We search 13 crystals that contain tantalum for one whose formation energy equals -0.389 eV/atom within 0.090 eV/atom. Each candidate requires a calculation with PBE, carried out in VASP. For each candidate, the mean nearest-neighbour distance has already been calculated. These values are collected in the following table.

| candidate | structure | mean nearest-neighbour distance (Å) |
|---|---|---|
| ZrTiTa2Si4 | Pmmm | 2.6097 |
| TaAgO3 | R-3c | 2.0982 |
| Ta2NbGe6 | C222 | 2.6844 |
| KYTaBiO6 | P4mm | 2.1662 |
| TaMoN | P3m1 | 2.1446 |
| TaCo6W | P-6m2 | 2.4849 |
| K2TaNbS6 | Pmm2 | 2.5253 |
| La2TaNbN4 | P-6m2 | 2.3202 |
| TaInO4 | Cmc2_1 | 1.9768 |
| Ta2RuW | P4/mmm | 2.7739 |
| TaWO5 | Pmma | 1.9235 |
| TiTa2NbO8 | Cmmm | 2.0309 |
| TaRe | P4/nmm | 2.7461 |

In earlier results for crystals that contain tantalum, the mean nearest-neighbour distance and the formation energy mostly rise together: a larger mean nearest-neighbour distance goes with a higher formation energy. This is used to select the next candidate.

Starting with K2TaNbS6, the formation energy is found to be -0.992 eV/atom. Since the value lies below the target, Ta2NbGe6 follows, with its larger mean nearest-neighbour distance of 2.6844 Å. It yields -0.260 eV/atom. A straight line through the last two results puts the target at a mean nearest-neighbour distance of about 2.6564 Å. Of the remaining candidates, ZrTiTa2Si4 comes nearest (2.6097 Å), and it gives -0.366 eV/atom. Since this is within the tolerance, this crystal is the one that was looked for.